Calculations with PET-MAD-S 1.6 in UPET are used to find which of 12 crystals that contain carbon has a Young's modulus of 216.6 GPa. Candidates are taken one by one, and a deviation of up to 10.0 GPa is accepted. Earlier calculations give the formation energy for each candidate, as listed below.

| candidate | structure | formation energy (eV/atom) |
|---|---|---|
| Ge3Sn5C2 | Cm | 0.56 |
| In2CN | P4/mmm | 0.76 |
| Ta2SiGe2PbC2 | P2 | 0.40 |
| InTl3C3 | P-6m2 | 1.40 |
| Si5SnC6 | P3m1 | -0.06 |
| HfTi2CN2 | C2/c | -1.71 |
| Ge5C3 | P-43m | 0.59 |
| GeSn2C | P-4m2 | 0.59 |
| Zr4HfC2N3 | Cm | -1.68 |
| Nb4CN3 | Cmmm | -1.08 |
| HfNbW4C6 | P3m1 | -0.16 |
| Ta2Nb3C5 | P-6m2 | -0.33 |

The search relies on a trend seen in earlier results for crystals that contain carbon. Those with a higher formation energy mostly have a lower Young's modulus.

First comes Nb4CN3, with a Young's modulus of 307.3 GPa. That is too high, so the next candidate has a higher formation energy: Ta2Nb3C5, with -0.33 eV/atom. It gives 213.5 GPa. That settles it: this is the crystal that was looked for.